The number of layers at which GaSe (P-6m2) reaches the wanted ionisation energy

I looked for the number of layers at which GaSe (P-6m2) has an ionisation energy of 5.17 eV, within 0.03 eV. The runs used PBE+D3(BJ) in VASP. We can only run it at 1, 2, 3 and 4 layers.

First I tried 3 layers. The result was 5.28 eV.

The value was too high. With one point I didn't know the direction, so I tried 1 layer. That gave 5.83 eV.

The value moved away from the target, so I turned around. A run at 4 layers gave 5.17 eV.

This lies within the tolerance of the target. The search took three runs.